**A target minimum direct gap among crystals of space group C2/c**

Goal: find, among 10 crystals of space group C2/c, a crystal whose minimum direct gap is 0.4 eV within 0.1 eV. Calculations use PBE in SIESTA, one candidate at a time.

Earlier calculations already give the formation energy of every candidate, listed below.

```
candidate,formation energy (eV/atom)
Ba2ZnO3,-2.3672
MgGeO3,-2.0395
Zr3HfO8,-3.4850
KFeTe2,-0.4688
CsFeTe2,-0.5556
Ba2HgO3,-2.0136
GeO2,-1.3773
YNbO4,-3.3253
Y2ZrO5,-3.5684
Zr3HfS8,-1.5311
```

Among crystals of space group C2/c, a higher formation energy has mostly gone with a smaller minimum direct gap in earlier results, so the choice is made with that in mind. A first calculation on Ba2HgO3 returns 1.3 eV. Above target, so the next pick is GeO2, whose formation energy, −1.3773 eV/atom, is higher. Result: 3.0 eV. GeO2 moves the value away from the target, contrary to the rule of thumb. The formation energy alone does not decide the outcome, so the search continues. With the value too high, KFeTe2 comes next for its higher formation energy of −0.4688 eV/atom, and it gives 0.4 eV. Found it. This crystal meets the tolerance after three runs.